Which of 15 crystals of space group R3m has an elastic constant C12 of 111.18 GPa, within 5.00 GPa? We calculate the elastic constant C12 for one candidate at a time, using MACE-MPA-0+D3(BJ) in MACE.

Earlier calculations provide a useful starting point. The table lists the volume per atom of every candidate.

| candidate | volume per atom (Å³) |
|---|---|
| ScZnAlO4 | 11.38 |
| In4SeS3 | 27.87 |
| Ga2In3As3P2 | 25.30 |
| ZnGeN2 | 11.85 |
| Hf2BrN2Cl | 17.47 |
| ZrGe2SnO6 | 14.32 |
| In4TeSe2S | 30.38 |
| Ga2In2Sb3As | 30.22 |
| InSbTe2Se | 29.03 |
| NbCu3Te3Se | 24.36 |
| MgZn3CdS5 | 21.13 |
| Al3In2As3P2 | 23.70 |
| CuBiAsCl | 26.77 |
| ScZnInO4 | 12.83 |
| Zn2Cd2Te3Se | 30.28 |

Earlier results for crystals of space group R3m show that those with a larger volume per atom mostly have a lower elastic constant C12. We use this to guide the choice.

The first candidate is Zn2Cd2Te3Se, which gives 34.91 GPa. Too low. To bring the value up, we move to a smaller volume per atom. The next candidate is Hf2BrN2Cl with 17.47 Å³, and it gives 91.33 GPa. From the last two points, a straight line gives a volume per atom of about 12.96 Å³ for the target. We pick ScZnInO4, whose volume per atom of 12.83 Å³ is nearest, and obtain 138.81 GPa. The last two results define a straight line. It reaches the target at a volume per atom of roughly 15.53 Å³, so we take ZrGe2SnO6, with 14.32 Å³. The result is 113.97 GPa. We are now within the tolerance, so this is the crystal the search was meant to find.